Search for the share of Te replaced by Se that brings the volume per atom of ZnCd3Te4 (P-43m) to 29.440 Å³, within 0.300 Å³, using Stillinger-Weber calculations in LAMMPS 22 Jul 2025. The available settings are 0, 25, 50, 75 and 100 %. No runs are possible between or beyond them.

The first calculation, at 100 %, comes out at 26.398 Å³.

A value below the target at the end of the range leaves only one direction open. The run with 75 % comes next and gives 27.871 Å³.

The last two runs, joined by a straight line, meet the target at roughly 48 %. Using 50 %, the nearest available, gives 29.333 Å³.

Inside the tolerance, so search finished. Total: three runs.